## Matching a wanted minimum direct gap within crystals of space group R-3m

I looked for a crystal among 13 crystals of space group R-3m whose minimum direct gap is 4.1 eV to within 0.3 eV, computing one at a time with PBE in SIESTA.

The table gives the mean atomic mass, known beforehand for all candidates.

```
candidate  mean atomic mass (u)
InTlS2                    95.83
KYF4                      34.00
Na2BrCl                   40.33
Mn2SO                     39.48
SnPbTe2                  145.28
Na2Sn2O3                  47.34
CsYF4                     49.63
MgZnSe2                   61.91
Rb2Sn2O3                  65.19
ScAgF4                    38.14
K2Sn2O3                   51.94
K4NaCl5                   35.66
Pb2TeSe                  155.24
```

Going by past results for crystals of space group R-3m, those with a higher mean atomic mass mostly show a smaller minimum direct gap, and the candidate is chosen accordingly.

MgZnSe2 goes first and gives a minimum direct gap of 0.8 eV. Too low. A lower mean atomic mass should help, so the next candidate is KYF4, with a mean atomic mass of 34.00 u. It gives 7.2 eV. A linear estimate from the last two points gives a mean atomic mass of about 47.52 u. Na2Sn2O3 (47.34 u) is nearest and gives 1.6 eV. Joining the last two results by a straight line, the target falls at a mean atomic mass of about 41.38 u. Next is Na2BrCl, at 40.33 u: 4.2 eV. So this one matches 4.1 eV, and the search ends here.